**Finding the pressure that gives SrMnBi2 (I4/mmm) a wanted density**

Here we search for the pressure that gives SrMnBi2 (I4/mmm) a density of 8.77 g/cm³, within 0.05 g/cm³, using PBEsol in the unnamed code. Only the settings 0, 1.5, 3 and 6 GPa are available for runs.

Start with 0 GPa: the result is 8.21 g/cm³. The current value is too low. Since pressure raises the density, we choose 1.5 GPa, and the result is 8.52 g/cm³. A linear estimate from the last two runs points to about 2.7 GPa, so we run at 3 GPa, the closest setting, and get 8.80 g/cm³. This is within the tolerance, so the search stops here.

The following table summarises each run in the order of calculation.

| pressure (GPa) | density (g/cm³) |
|---|---|
| 0 | 8.21 |
| 1.5 | 8.52 |
| 3 | 8.80 |